The task is to find, among 12 crystals of space group I-4 that contain selenium, a crystal whose minimum direct gap is 2.732 eV to within 0.100 eV. Candidates are computed one by one with r2SCAN in the unnamed code.

The mean atomic mass is already known for every candidate and is listed below.

```
candidate   mean atomic mass (u)
AlCu2BSe4                     60
LiAl2AgSe4                    61
ZnAlGaSe4                     68
Li2CdSiSe4                    59
ZnAu2SiSe4                   100
GaAuSiSe4                     87
ZnSiPbSe4                     88
GaCu2BSe4                     65
CaAlGaSe4                     65
TlCu2BSe4                     82
BeCd4Se5                      85
InCu2BSe4                     71
```

We choose with a rule drawn from earlier results for crystals of space group I-4 that contain selenium: a higher mean atomic mass mostly means a smaller minimum direct gap.

1. The first candidate is TlCu2BSe4, with a minimum direct gap of 0.225 eV.
2. Too low. The next candidate, Li2CdSiSe4, has a lower mean atomic mass (59 u) and gives 3.044 eV.
3. From a straight line through the last two results, the target should lie at a mean atomic mass of about 62 u. Among the remaining crystals, LiAl2AgSe4 is closest with 61 u. Its result is 2.704 eV.

This is the crystal we were looking for, and the search ends here.